## Finding the pressure that sets the lattice parameter c of H4C4NO (C2/c)

This search finds the pressure for which the lattice parameter c of H4C4NO (C2/c) equals 7.49 Å within 0.01 Å. Calculations: r2SCAN+D3(BJ), the unnamed code. The search is limited to 0, 1.5, 3 and 4.5 GPa. Runs at other settings are not possible.

A first calculation at 0 GPa returns 7.58 Å. So far the result is too high. We know that pressure usually shortens the lattice parameters. This points to 3 GPa, which gives 7.45 Å.

A straight line through the last two points gives about 2.1 GPa. The nearest available setting is 1.5 GPa. It yields 7.50 Å. The value is close enough. The search ends after three runs.